At which number of layers does the electron affinity of CdH2O2 (P-3m1) reach 1.749 eV, within 0.020 eV? Calculations with r2SCAN in VASP answer this. Before these calculations, all structures had been relaxed with r2SCAN+rVV10. The available settings are limited to 1, 2, 3 and 4 layers.

At 2 layers, the first result is 1.944 eV.

This is too high, and one run does not show which way to go. A second run at 1 layer gives 1.754 eV.

This lies within the tolerance of the target, so the search ends.